Target: a band gap of 1.119 eV for Sb2Se3 (Pnma), with a tolerance of 0.020 eV. We vary the share of Se replaced by S and calculate each case with PBE+D3(BJ) in GPAW with local orbitals. The available runs are at 16.7, 58.3, 91.7 and 100 % only.

The first run, at 100 %, gives 1.233 eV. The first run used an end of the available range and gave a value above the target. Only settings on one side remain, so 58.3 % is run next. It gives 0.896 eV. A straight line through the last two runs reaches the target at about 85.9 %. The nearest available setting is 91.7 %, and it gives 1.126 eV. The result matches 1.119 eV within the tolerance, which ends the search after three runs.